At what pressure does the static permittivity of Mg3ZnO4 (P4/mmm) reach 12.0, within 0.2? Calculations with PBEsol in the unnamed plane-wave code answer this question. The settings open to calculation are 0, 5, 10 and 20 GPa.

We begin at 0 GPa. The result is 13.2. With the first run at the edge of the range and its value too high, one side of the range is closed. The next run is at 5 GPa. Its value is 11.9. The tolerance is satisfied. The search therefore ends. Interpolation puts the setting for exactly 12.0 at about 4.62 GPa.